**Searching crystals of space group P3m1 for a chosen Young's modulus**

Which of 10 crystals of space group P3m1 has a Young's modulus of 39.7 GPa, within 5.0 GPa? We calculate the Young's modulus one candidate at a time with PET-OMAD-S in UPET 0.3.1.

The table below lists the mean nearest-neighbour distance for each candidate, taken from earlier calculations.

| candidate | mean nearest-neighbour distance (Å) |
|---|---|
| TaWN | 2.13 |
| ScCuS2 | 2.32 |
| AlIn5N6 | 2.09 |
| Al3In3P2N4 | 2.09 |
| Al4SbAs3 | 2.49 |
| Ga6AsPN4 | 2.03 |
| GaInN2 | 2.00 |
| Mg3CdTeS3 | 2.50 |
| Mg3Te2Se | 2.67 |
| Zn5CdTe6 | 2.65 |

Earlier results for crystals of space group P3m1 show that those with a larger mean nearest-neighbour distance mostly have a lower Young's modulus. We use this to guide the choice. The first candidate is ScCuS2, and its Young's modulus comes out as 104.8 GPa. The result exceeds the target. Next comes Mg3CdTeS3, whose mean nearest-neighbour distance is larger at 2.50 Å, and it yields 40.7 GPa. The result satisfies the target 39.7 GPa, so the search ends here. It takes two runs.